### Tuning the transverse strain of Y4AlPd4Bi (P4/m) by strain along [100] under uniaxial stress

Calculations with PBE in VASP were used to determine at which strain along [100] under uniaxial stress the transverse strain of Y4AlPd4Bi (P4/m) came to 1.05 %, within 0.10 %. The calculations were restricted to the settings -3, -1.5, +1.5 and +3 %, and no other values were accessible.

At −1.5 %, the first run gave 0.54 %.

The value so far was too low. Since a crystal that is stretched in one direction usually shrinks across it, the next run used −3 %, which gave 1.11 %.

Since this fell within the tolerance, the search stopped after two runs.